Using the unnamed code with PBEsol, we vary the share of Sr replaced by Ca for Sr2LiPt (Cm) until its lattice parameter c comes to 8.0558 Å, within 0.0400 Å. The setting can take the values 0, 33.3, 50, 83.3 and 100 %, and runs at intermediate settings are not possible.

The search begins at 33.3 %, which gives 7.8347 Å. Too low, but a single run does not tell us the direction. At 50 % the result is 7.6946 Å.

Drawing a straight line through the last two points gives about 7 %. The nearest setting we can use, 0 %, yields 8.0559 Å. This is within the tolerance, so the search stops here.